The question was at which strain along [100] under uniaxial stress GeO2 (rutile) would have a uniaxial stress of -2.08 GPa, to within 0.40 GPa. Calculations with MACE-MPA-0 in MACE were used to answer it. We were able to run the calculations at -2, -1, +1 and +2 % and at no other settings.

The search began at +1 %, with a result of 1.86 GPa.

At this point the value was too high. From physics, more stretching needs more tensile stress. Following this, -1 % was run next and gave -1.97 GPa. This was within the tolerance of the target, so the search ended.